We look for the pressure that brings the minimum direct gap of HfSn3O8 (Cmmm) to 2.778 eV (tolerance 0.009 eV), calculating with HSE06@PBE in GPAW 26.7.0. Before these calculations, all structures had been relaxed with r2SCAN. Runs are restricted to 0, 1.5, 3 and 4.5 GPa, and no other settings can be requested.

The first run, at 0 GPa, gives 2.591 eV.

1.5 GPa is tried next and gives 2.655 eV. It was the only direction left, because the first run used an extreme setting and its value was too low.

The last two runs, joined by a straight line, point to about 4.4 GPa. The closest setting we can use is 4.5 GPa, giving 2.775 eV.

This matches the target of 2.778 eV within tolerance. The search stops after three runs.